# Dependence of the mean nearest-neighbour distance of Cd5PbTeSe5 (Cm) on share of Se replaced by S

We sought the share of Se replaced by S at which the mean nearest-neighbour distance of Cd5PbTeSe5 (Cm) reaches 2.562 Å, within 0.005 Å, using PBEsol calculations in VASP 6.6.1. Runs can be performed at 0, 40, 60, 80 and 100 %, and at no other setting.

The first run, at 80 %, gave 2.575 Å. The result exceeded the target. A second run at 40 % was needed to see which way to move, and it gave 2.608 Å. Drawing a straight line through the last two results gives about 96 % for the target. The closest setting available, 100 %, gave 2.563 Å. This lies within the tolerance of the target value. No further runs are needed.